### Identifying a crystal with the required band gap among crystals that contain strontium

This section describes a search among 10 crystals that contain strontium for one whose band gap equals 2.6 eV, within 0.1 eV. Each candidate is calculated individually with r2SCAN in the unnamed code.

The following table gives the formation energy of each candidate, taken from previous calculations.

| candidate | structure | formation energy (eV/atom) |
|---|---|---|
| Sr2TiRuO6 | Fm-3m | -2.77 |
| Sr3PbO4 | Pm-3m | -2.52 |
| Sr2MgBiO6 | Fm-3m | -2.14 |
| SrCd2Si2 | P-3m1 | -0.04 |
| SrTi2PbO6 | Imm2 | -3.00 |
| SrCaTi2O6 | P4mm | -3.42 |
| SrLaZr2O6 | I-42m | -3.50 |
| Sr2HfPbO6 | Fm-3m | -2.72 |
| Sr2NiCuSb2 | P-6m2 | -0.78 |
| Sr2ZrHfO6 | P4/mcc | -3.62 |

Earlier results for crystals that contain strontium show that those with a higher formation energy mostly have a smaller band gap. This relation is used to guide the choice of candidates. For SrCd2Si2, the first crystal considered, the calculation gives 0.0 eV. The value lies below the target. The search therefore moves to Sr2MgBiO6, whose formation energy of -2.14 eV/atom is lower, and obtains 0.0 eV. As the result is too low, a candidate with a lower formation energy is taken next. For Sr2ZrHfO6 (-3.62 eV/atom), the calculation gives 4.4 eV. Fitting a straight line to the last two points gives a formation energy of roughly -3.01 eV/atom for the target. Among the candidates left, SrTi2PbO6, with -3.00 eV/atom, is closest. Its result is 2.6 eV. The value agrees with the target of 2.6 eV within the tolerance, so this crystal is the one being looked for.